Which of 9 crystals of three elements has an effective electron mass of 0.937 mₑ, within 0.020 mₑ? I calculated the effective electron mass with PBE+U in GPAW 26.7.0, one candidate at a time. All calculations start from structures that I relaxed earlier with PBEsol.

I start from the band gaps obtained in earlier calculations, which the table below gives for each candidate.

```
candidate           band gap (eV)
CuAuO (Cmme)                  0.4
Cu2SiO3 (Cmc2_1)              1.8
TiWO5 (Pmc2_1)                2.2
K2AgF3 (P-3m1)                2.1
Ta2ZnO6 (P4_2/mnm)            2.9
Cu4SO (P-43m)                 1.6
CoP2O6 (P4_2/mnm)             1.7
Nb2CoO6 (P4_2/mnm)            1.9
VGaO4 (Cmmm)                  0.8
```

I relied on a trend seen in earlier results for crystals of three elements: where the band gap is larger, the effective electron mass is mostly larger as well.

My first calculation was for Cu2SiO3. The result is 0.623 mₑ.

Too low, so I looked for a larger band gap and took K2AgF3 (2.1 eV). The result is 0.686 mₑ.

That is too low, so I turned next to a crystal with a larger band gap: Ta2ZnO6, whose band gap is 2.9 eV. It gives 0.942 mₑ.

So this is the crystal that the search was meant to find, reached after three runs.